## The strain along [0001] under uniaxial stress required for a chosen volume per atom in SiGe7 (P3m1)

The volume per atom of SiGe7 (P3m1) depends on the strain along [0001] under uniaxial stress. We seek the setting that gives 21.752 Å³, within 0.030 Å³, using calculations with PBEsol in the unnamed code. Runs may be carried out at -4.5, -3, -1.5 and 0 %, and at no other settings.

At 0 %, the initial run gives 22.381 Å³.

Because stretching a crystal usually gives it more volume, a result that is too high tells us on which side of the current setting to look. The next run uses −3 % and yields 21.966 Å³.

Drawing a straight line through the two most recent points, we expect the target at roughly −4.5 %. The closest setting we can use is −4.5 %. It gives 21.762 Å³.

This lies within the tolerance of the target, and the search ends here after three runs.